Using VASP with r2SCAN+rVV10, I went through 15 crystals of space group P-4m2 that contain phosphorus one at a time to find one with a volume per atom of 21.645 Å³, within 0.500 Å³. Known mean atomic mass for all candidates:

```
candidate  mean atomic mass (u)
Al2SbP                     51.7
In2PN                      68.7
In2SbP                     95.6
B2PN                       16.7
Ga2SbP                     73.0
Ga2AsP                     61.3
Al2AsP                     40.0
GaAlP2                     39.7
InBP2                      46.9
Ga2PN                      46.1
Al5GaP6                    32.5
Al2PN                      24.7
GaBP2                      35.6
In2AsP                     83.9
GaInAsP                    72.6
```

Earlier results for crystals of space group P-4m2 that contain phosphorus show that those with a higher mean atomic mass mostly have a larger volume per atom as well. That guides which candidate to try. Candidate 1 is InBP2, with a volume per atom of 17.693 Å³. Too low. Going to a higher mean atomic mass, I picked Ga2AsP (61.3 u), which gives 21.308 Å³. This crystal fits the target of 21.645 Å³. The search ends here.